Using VASP with r2SCAN, we locate the biaxial strain in the (100) plane at which TaNb2Ru9 (Cmmm) reaches a volume per atom of 14.84 Å³ to within 0.02 Å³. The available settings are limited to -0.8, 0, +0.8 and +1.6 %.

Our starting point is 0 %, with a result of 14.55 Å³. The current value is too low. Since stretching a crystal usually gives it more volume, the next run uses +0.8 % and gives 14.70 Å³. A straight line through the last two runs reaches the target at about +1.55 %. The nearest available setting is +1.6 %, which gives 14.85 Å³. This satisfies the tolerance, and the search concludes.